**Selection of a crystal from crystals that contain silver by its density**

Sought: a crystal among 13 crystals that contain silver whose density is 6.14 g/cm³, within 0.40 g/cm³. The density is obtained with EAM in LAMMPS, for one candidate at a time.

The candidates are listed below together with their known mean atomic mass.

```
candidate,structure,mean atomic mass (u)
CoCuAg2,Pmm2,85
Ni2AgAu,Pmm2,106
Al5Cu4Ag3,Cmm2,59
Ag5Pt3,Pm,141
TiAg,P4/nmm,78
Ag5AuPt6,I4/mmm,159
Ag3Pb,Fm-3m,133
Ag2Au7,P-31m,177
Al3Ag,P-6m2,47
Ti2CuAg,P3m1,67
Co3Ni4Ag,P2/m,65
AgPt,R-3m,151
TiCu4Ag,F-43m,68
```

In the earlier results for crystals that contain silver, the density was mostly higher for crystals whose mean atomic mass is higher. This trend guided the order in which candidates were examined.

The search begins with Ag5AuPt6, which gives 16.72 g/cm³. A crystal with a lower mean atomic mass is required, as the last value is too high. Al5Cu4Ag3, whose mean atomic mass is 59 u, yields 6.26 g/cm³. The target of 6.14 g/cm³ is matched within the tolerance by this crystal, and the search was closed after two runs.